Among 16 crystals that contain oxygen, I looked for one with a minimum direct gap of 4.55 eV, within 0.20 eV, calculating the minimum direct gap with HISS in the unnamed plane-wave code for one candidate at a time. The structures were not relaxed in these calculations but had been relaxed with r2SCAN before. The table below lists the mean atomic mass of each candidate, which was known beforehand:

| candidate | mean atomic mass (u) |
|---|---|
| MgZrTiO5 (Cmc2_1) | 30 |
| LuAl2BiO6 (P4/mmm) | 53 |
| LaYV2O8 (I-4) | 38 |
| TiZnO3 (R-3) | 32 |
| ZnPbO3 (R-3) | 64 |
| Ba2HfTiO6 (P4mm) | 60 |
| NiPbO2 (Cmcm) | 74 |
| LuAl2InO6 (P4/mmm) | 44 |
| ZnO (rock salt) | 41 |
| SiO2 (P4_12_12) | 20 |
| AuO (P2_1/c) | 106 |
| Nb2O5 (C2/m) | 38 |
| GaCuO2 (R-3m) | 41 |
| Nb6PbO16 (Amm2) | 44 |
| GaInO3 (R32) | 47 |
| Ta2O5 (C2/c) | 63 |

To choose the next candidate, I relied on earlier results for crystals that contain oxygen: those with a higher mean atomic mass mostly show a smaller minimum direct gap.

The first candidate was ZnPbO3, for which the minimum direct gap came out as 2.17 eV. As the value was too low, I moved to LaYV2O8, whose mean atomic mass of 38 u is lower. It gave 5.25 eV. To bring the value down, the next crystal needed a higher mean atomic mass. I took GaInO3, with 47 u, and the result was 4.56 eV. This is the crystal sought. The search took three runs in total.